I am looking for a crystal among 14 crystals that contain phosphorus whose minimum direct gap is 5.226 eV, within 0.070 eV. Each candidate is calculated in turn with PBE in VASP.

For all candidates the mean atomic mass is known in advance:

| candidate | structure | mean atomic mass (u) |
|---|---|---|
| GaOs2P | P2_1 | 120.29 |
| Al6As5P | P3m1 | 47.29 |
| Al6AsP5 | P3m1 | 32.64 |
| AgP2 | P2_1/c | 56.61 |
| AlP | R-3m | 28.98 |
| RuAsP | Pmn2_1 | 68.99 |
| GaIn2P3 | Cc | 65.38 |
| RbPH2O4 | Fdd2 | 22.81 |
| Al6As5P | Cm | 47.29 |
| Al5AsP3N | Cm | 31.68 |
| Al2B3P5 | R3m | 24.13 |
| GaIn2AsP2 | P3m1 | 72.71 |
| Na2P2Te3S3 | Cm | 58.69 |
| Al2In2SbAs2P | Pm | 73.27 |

The choice is guided by earlier results for crystals that contain phosphorus. In these, crystals with a higher mean atomic mass mostly have a smaller minimum direct gap.

The calculation for AgP2, the first candidate, gives 0.669 eV. The value falls short, so I move to Al2B3P5, where the mean atomic mass is lower (24.13 u). It gives 1.361 eV. Since the value is too low, a lower mean atomic mass is needed. RbPH2O4 has 22.81 u and gives 5.183 eV. The search is complete after three runs, since this crystal is the one that was looked for.